# Tuning the density of KI (rock salt) through the pressure

In this example we search for a value of the pressure. At that value, the density of KI (rock salt) should be 3.47 g/cm³, give or take 0.05 g/cm³. We use r2SCAN in GPAW for every run. Only the following settings can be chosen for a run: 0, 2, 4, 6 and 8 GPa.

The first run is at 0 GPa. It gives 3.12 g/cm³.

The current value is too low. Here the physics helps, since pressure raises the density. The next setting is therefore 2 GPa. It gives 3.50 g/cm³. That is what we wanted. The target of 3.47 g/cm³ is reached within the tolerance, and the search ends after two runs.